One candidate at a time, PBE+D3 calculations in CP2K are used to find which of 12 crystals that contain silicon reaches a band gap of 6.2 eV, to within 0.2 eV. The crystal structures had been relaxed beforehand with PBEsol.

For every candidate the mean atomic mass is known beforehand. It is given below.

| candidate | mean atomic mass (u) |
|---|---|
| SiSn2Pb (Pmm2) | 118.2 |
| Ge2SiN4 (Cc) | 32.8 |
| Si4GeC5 (P3m1) | 24.5 |
| SiCO4 (C222_1) | 17.3 |
| Zn2SiGeN4 (Pc) | 35.9 |
| Si3Ge3N8 (P-6) | 29.6 |
| Si3GeSnC3 (P3m1) | 39.0 |
| Si3Ge3N8 (Pm) | 29.6 |
| SiSeS (I2_12_12_1) | 46.4 |
| Si6SnC7 (R3m) | 26.5 |
| SiO2 (I4/mmm) | 20.0 |
| Mg4Si3GeN8 (P1) | 22.9 |

Among crystals that contain silicon, earlier results indicate that a higher mean atomic mass mostly goes with a smaller band gap. The choice of candidates was guided by this.

First run, Ge2SiN4: band gap 2.5 eV.

Too low. Next is SiCO4, whose mean atomic mass is lower (17.3 u). Result: 6.5 eV.

By the linear estimate, the mean atomic mass should be about 18.5 u. Nearest among the remaining crystals: SiO2, 20.0 u, giving 6.2 eV.

The crystal sought is therefore this one. No further candidates were examined.